The question is this. At which biaxial strain in the (100) plane does the effective electron mass of ScTaO4 (P2_1) reach 1.30 mₑ, within 0.02 mₑ? Calculations with LDA in SIESTA will answer it. Calculations are available only at the following settings: 0, +1.5, +3 and +4.5 %.

The first run, at 0 %, gives 1.75 mₑ. The value from the first run is too high. That run used the outermost setting, so nothing lies further in that direction. We therefore turn to +1.5 %, and obtain 1.55 mₑ. A linear estimate from the last two results points to about +3.4 %. We take the closest setting, +3 %, and obtain 1.41 mₑ. The last two runs define a straight line. It meets the target at roughly +4.2 %. The closest setting available is +4.5 %, with a result of 1.29 mₑ. This is within the tolerance. No further run is needed.